Here we search for the strain along [111] under uniaxial stress at which the volume per atom of BaZrO3 (cubic perovskite) equals 14.58 Å³ to within 0.01 Å³, using PBEsol in VASP 6.6.1. The workflow supports runs at -2, -1, 0, +1 and +2 % and at no other settings.

The starting point is 0 %, with a result of 14.72 Å³.

The value so far is too high. Since stretching a crystal usually gives it more volume, the next setting to try is -2 %, which gave 14.58 Å³. This is close enough to the target of 14.58 Å³, and the search ends after two runs.